Sought: the biaxial strain in the (111) plane that gives SrTe (rock salt) a minimum direct gap of 3.985 eV, within 0.007 eV. All runs were made with GLLB-SC in GPAW 26.7.0. The geometries were taken from an earlier relaxation with PBEsol. No settings other than 0, +1.2, +2.4 and +3.6 % were considered in the calculations.

A first run is made at +2.4 %. It gives 3.936 eV. This is too low, and the direction cannot be told from one run, so a second run is made at 0 %, giving 4.028 eV.

The last two runs, joined by a straight line, place the target at about +1.1 %. At +1.2 %, the nearest setting available, 3.984 eV is obtained. This value lies within the tolerance, so the search was concluded after three runs.